We searched for the biaxial strain in the (0001) plane at which Ba4Ta2O9 (P6_3/m) had a density of 6.501 g/cm³, allowing a deviation of 0.020 g/cm³. All runs used PET-OMAD-S in UPET. We restricted ourselves to -2.4, -1.2, 0, +1.2 and +2.4 %, because no calculations could be carried out at any other setting.

We began with a run at +1.2 %, which gave 6.579 g/cm³. At this point the value was too high. We knew that stretching a crystal usually lowers its density, so we chose +2.4 % as the next setting, on the side that this pointed to. It gave 6.504 g/cm³. The value lay within the tolerance, and the search was complete after two runs.